A search over crystals that contain aluminium for a chosen Young's modulus

Here the question is which crystal among 13 crystals that contain aluminium reaches a Young's modulus of 87 GPa, within 5 GPa. We calculate the Young's modulus candidate by candidate with LDA in CP2K. From earlier calculations we know the formation energy of each candidate, and these values are collected in the table that follows.

| candidate | structure | formation energy (eV/atom) |
|---|---|---|
| Al4SbAsP2 | Pmm2 | -0.45 |
| Al4SbAs3 | Pm-3m | -0.15 |
| ScAlIn2O6 | P-6m2 | -2.67 |
| Al4GaP5 | Imm2 | -0.59 |
| Al3GaSb4 | Pm | -0.17 |
| Al4AsP3 | P3m1 | -0.59 |
| AlGa2SbP2 | Imm2 | -0.31 |
| AlIn4AsP4 | Imm2 | -0.28 |
| AlIn3SbAsP2 | Cm | -0.22 |
| GaAlN2 | R-3m | -0.98 |
| Al4Sb3As | P3m1 | -0.24 |
| ZnAlGaSiAs4 | I-4 | -0.29 |
| Al3P2N | P3m1 | -0.71 |

For crystals that contain aluminium, earlier results suggest that a higher formation energy mostly goes with a lower Young's modulus. This trend helps us decide which candidate to try next.

Our first choice is Al4SbAs3. Its Young's modulus is 58 GPa. Since we are below the target, the next candidate should have a lower formation energy. We choose AlGa2SbP2, whose formation energy is -0.31 eV/atom, and get 112 GPa. A straight line through the last two results puts the target at a formation energy of about -0.24 eV/atom. Of the candidates left, Al4Sb3As is closest, at -0.24 eV/atom. It gives 84 GPa. This is the crystal we wanted, found after three runs.